Which of the 9 carbon-doped crystals that contain germanium reaches a gap between filled and empty levels of 0.527 eV, within 0.050 eV? To answer this, r2SCAN calculations in VASP 6.6.1 are run for one candidate at a time. Earlier calculations give the change in volume per atom of each candidate, as listed below.

| candidate | crystal structure | defect | change in volume (%) |
|---|---|---|---|
| Si3Ge4Sn | Cm | C-doped, cell of 32 atoms | -4.2 |
| Si2GeN4 | P2_1/m | C-doped, cell of 28 atoms | 1.4 |
| SiGe7 | Amm2 | C-doped, cell of 32 atoms | -3.8 |
| Si5Ge6Sn | Pm | C-doped, cell of 24 atoms | -5.1 |
| SiGe | zinc blende | C-doped, cell of 32 atoms | -3.2 |
| GeN2 | Pa-3 | C-doped, cell of 24 atoms | 1.3 |
| Ge3Sn3N8 | P-6 | C-doped, cell of 28 atoms | 1.0 |
| Si13Ge3 | R3m | C-doped, cell of 32 atoms | -3.8 |
| SiGe5N8 | Pm | C-doped, cell of 28 atoms | 1.3 |

The choice draws on earlier results for carbon-doped crystals that contain germanium: those with a larger change in volume per atom mostly show a larger gap between filled and empty levels.

The first candidate is C-doped Si3Ge4Sn, with a gap between filled and empty levels of 0.154 eV. Since the result is below the target, the next candidate has a larger change in volume per atom. The choice is C-doped SiGe7 (-3.8 %), which gives 0.000 eV. The result for C-doped SiGe7 moved away from the target, against the rule of thumb, so the change in volume per atom is not all that counts. The search continues. With the result too low, C-doped SiGe is chosen for its larger change in volume per atom of -3.2 %. It yields 0.526 eV. This crystal is the one the search was looking for, found after three runs.